## Finding the biaxial strain in the (0001) plane that gives Zn2GeSnO6 (R3) the desired volume per atom

The aim here is to find the biaxial strain in the (0001) plane at which the volume per atom of Zn2GeSnO6 (R3) reaches 10.44 Å³ within 0.02 Å³, using PBEsol calculations in VASP 6.6.1. Runs are available at -1.6, -0.8, 0, +0.8 and +1.6 % and at no other settings, which means the setting in question can only be one of these.

A first calculation at +1.6 % yields 10.63 Å³. It is known that stretching a crystal usually gives it more volume. With the current value too high, this pointed the search toward +0.8 %, and the run there gave 10.53 Å³. From a straight line through the last two runs, the target should be reached at about +0.08 %. The next run is therefore made at 0 %, the nearest setting available, and gives 10.44 Å³. That is close enough to 10.44 Å³ to fall within the tolerance, and no further runs were needed.